**Adjusting the strain along [0001] under uniaxial stress to set the minimum direct gap of Al2GaInN4 (P3m1)**

Using LDA in FLEUR MaX-R8.1, we look for the strain along [0001] under uniaxial stress that gives Al2GaInN4 (P3m1) a minimum direct gap of 1.19 eV, within 0.01 eV. All crystal structures were first relaxed with a different method, namely PBE, and then used in these calculations. Only a discrete set of settings can be examined here, namely 0, +1, +2 and +3 %.

The first run, at +3 %, gives 0.90 eV.

A value that is too low at the very edge of the range leaves only one side to search. Of the settings on that side, +2 % comes next. It gives 1.00 eV.

A straight line through the last two runs reaches the target at about +0.1 %. The nearest setting available is 0 %, which gives 1.19 eV.

The target of 1.19 eV is thus met within the tolerance, and the search ends.